Finding the biaxial strain in the (001) plane that gives Mg4ZnCdO6 (Pm) a target strain normal to the plane

This search looks for the biaxial strain in the (001) plane at which Mg4ZnCdO6 (Pm) reaches a strain normal to the plane of −0.30 %, within 0.06 %. I ran the calculations with MACE-MPA-0 in MACE. In this setup, runs are possible only at -1, -0.5, +0.5 and +1 %.

Starting point: +1 %, result −0.58 %. So far the result is too low. It is known that a crystal that is stretched in a plane usually gets thinner across it. On that basis I continued with +0.5 %, which gave −0.29 %. The result lies within the tolerance of the target, so no further runs are needed.